This study searches for the strain along [1-100] under uniaxial stress that brings the mean nearest-neighbour distance of ZnHg2SeS2 (P3m1) to 2.5158 Å, to within 0.0010 Å, using PET-OMat-S calculations in UPET. Runs can be performed at -3, -2, -1 and 0 %, and at no settings in between.

The first run, at 0 %, gives 2.5198 Å. At this point the result is too high. It is known that stretching a crystal usually moves its atoms apart. This points the search toward -1 %, where the value is 2.5132 Å. Both neighbouring settings, -1 % and 0 %, miss the tolerance, although the target of 2.5158 Å lies between their results. The search therefore reports -1 % as the closest, with 2.5132 Å. Interpolating linearly between the two results gives an estimate of about -0.6 %.